At which thickness of a film with (001) faces does Ti (fcc) have a mean nearest-neighbour distance of 2.8086 Å, to within 0.0060 Å? Calculations with PBEsol in GPAW are used to answer this. For now, the runs are limited to the settings 4.1, 8.1, 12.2 and 16.2 Å.

At 8.1 Å, the first result is 2.7356 Å.

The result lies below the target. To find out which way to move, a second run is made at 16.2 Å, giving 2.8102 Å. With this result inside the tolerance, no further runs are needed.